Selecting a crystal from the crystals of space group P4/nmm by its elastic constant C12

To find a crystal among 8 crystals of space group P4/nmm with an elastic constant C12 of 115.01 GPa (within 3.00 GPa), candidates were calculated one after another at the rVV10 level using the unnamed plane-wave code.

For each candidate, the table below gives the mean nearest-neighbour distance obtained in earlier calculations.

| candidate | mean nearest-neighbour distance (Å) |
|---|---|
| TiNbSe | 2.69 |
| SnO | 2.27 |
| CdPbPF | 2.66 |
| GeO | 2.11 |
| GeSnO2 | 2.19 |
| CaCdPF | 2.55 |
| SrCdPF | 2.62 |
| CuO | 1.96 |

In earlier results for crystals of space group P4/nmm, crystals with a larger mean nearest-neighbour distance mostly had a lower elastic constant C12, which guides the selection here.

A first calculation for SnO gives 80.38 GPa.

Since the result falls short of the target, we moved to a smaller mean nearest-neighbour distance and calculated GeO (2.11 Å), obtaining 113.46 GPa.

This crystal is therefore the one that was looked for, and the search ends after two runs.